Searching among crystals that contain nickel for a given Sommerfeld coefficient

Among 9 crystals that contain nickel, which one has a Sommerfeld coefficient equal to 1.14 mJ/(K²·mol of atoms), to within 0.20 mJ/(K²·mol of atoms)? We answer this by calculating the Sommerfeld coefficient of candidates in turn, using PBEsol+DMFT in w2dynamics 1.1.5 on the bands of Quantum ESPRESSO 7.5. All geometries were taken from earlier relaxations with r2SCAN. DMFT describes the paramagnet at 600 K.

Earlier calculations have provided the quasiparticle mass enhancement for every candidate. These are collected in the following table.

```
candidate          mass enhancement
Al2NiPt (Heusler)              1.13
Co6NiPd (Pmm2)                 2.42
NiIrSi4 (P4/mmm)               1.02
NiIrSn4 (P4/mmm)               1.05
AlNi (R-3m)                    1.21
InNi3 (P6_3/mmc)               1.87
Ni3PtSi8 (Pm-3m)               1.04
Ni2Pt2SiGe (P4mm)              1.10
Al3NiRh2 (P-3m1)               1.17
```

Earlier results for crystals that contain nickel show that those with a larger quasiparticle mass enhancement mostly have a larger Sommerfeld coefficient. We use this to guide the choice.

Starting with NiIrSi4, the calculation gives 0.45 mJ/(K²·mol of atoms). The target has not been reached, and so the next choice is Ni2Pt2SiGe, with a larger quasiparticle mass enhancement (1.10). This gives 0.28 mJ/(K²·mol of atoms). Against expectation, Ni2Pt2SiGe moves us away from the target, so the quasiparticle mass enhancement alone cannot guide the choice. We go on. To bring the value up, we move to Al3NiRh2, whose quasiparticle mass enhancement of 1.17 is larger. Its result is 1.75 mJ/(K²·mol of atoms). To bring the value down, we move to Al2NiPt, whose quasiparticle mass enhancement of 1.13 is smaller. Its result is 0.96 mJ/(K²·mol of atoms). This is the crystal that meets the target of 1.14 mJ/(K²·mol of atoms), and we stop after four runs.